We calculate the formation energy of 13 crystals of space group I-4 one by one with MACE-MPA-0 in MACE until one reaches −0.698 eV/atom within 0.080 eV/atom.

The table shows the volume per atom of every candidate, taken from earlier calculations.

```
candidate,volume per atom (Å³)
Al4As3PO16,17.22
ZnGa2S4,21.83
TiSi5N8,10.30
SiSnSe4,30.34
HfSiGeSnO8,10.29
Ga2HgSe4,27.42
BPS4,19.49
Al2HgS4,23.42
ZnAlGaSe4,25.15
LaTiSnO6,13.94
BaSrAu4O8,15.36
SnCO4,13.44
Cd4SiGeO8,14.72
```

The choice follows a trend from earlier results for crystals of space group I-4: where the volume per atom is larger, the formation energy is mostly higher.

The search begins with Al4As3PO16. Its formation energy is −2.327 eV/atom. The last value lies below the target, so the next candidate needs a larger volume per atom. We choose SiSnSe4 (30.34 Å³), which gives −0.386 eV/atom. A linear estimate from the last two results suggests a volume per atom of roughly 28.23 Å³. The closest remaining candidate is Ga2HgSe4, with 27.42 Å³, whose calculation yielded −0.524 eV/atom. By linear estimate from the last two results, the target lies near a volume per atom of 23.74 Å³. The closest remaining candidate, Al2HgS4 at 23.42 Å³, gives −0.829 eV/atom. The linear estimate through the last two points is a volume per atom of 25.14 Å³. The nearest candidate still open is ZnAlGaSe4, with 25.15 Å³. The result is −0.753 eV/atom. With this result the crystal matches −0.698 eV/atom, and the search stops after five runs.